# Screening crystals of three elements for a target longitudinal speed of sound

Which of 13 crystals of three elements has a longitudinal speed of sound of 9.552 km/s, within 0.100 km/s? To find out, the longitudinal speed of sound is calculated with PBEsol in the unnamed plane-wave code, one candidate at a time.

From earlier calculations, the volume per atom of each candidate is already known:

| candidate | volume per atom (Å³) |
|---|---|
| AlRuN2 (P-4m2) | 10.8 |
| LiGaAu (half-Heusler) | 18.1 |
| Ga4In3P7 (R3m) | 22.3 |
| GePbC2 (P3m1) | 14.9 |
| Zr3RuN4 (I4/mmm) | 11.3 |
| Ta2RuN3 (P-62m) | 10.9 |
| Al3CoCu (P3m1) | 13.8 |
| Al3PtRu2 (P4/mmm) | 13.5 |
| W4Si3Ge5 (Imm2) | 14.3 |
| Y2Mn2O7 (Fd-3m) | 10.9 |
| V4C3O (Cmmm) | 8.8 |
| TiAlW2 (P4/mmm) | 15.4 |
| ThCu2Ge2 (P4/nmm) | 17.1 |

Among crystals of three elements, a larger volume per atom has mostly gone with a lower longitudinal speed of sound in earlier results, and the search uses this to pick candidates.

We begin with TiAlW2. Its longitudinal speed of sound comes out as 5.071 km/s.

The result lies below the target. We move to a crystal with a smaller volume per atom, AlRuN2 (10.8 Å³), and get 7.339 km/s.

The value is below the target, so the next choice is V4C3O, with a smaller volume per atom of 8.8 Å³, and it gives 9.564 km/s.

That matches the target of 9.552 km/s within the tolerance, so the search ends with this crystal.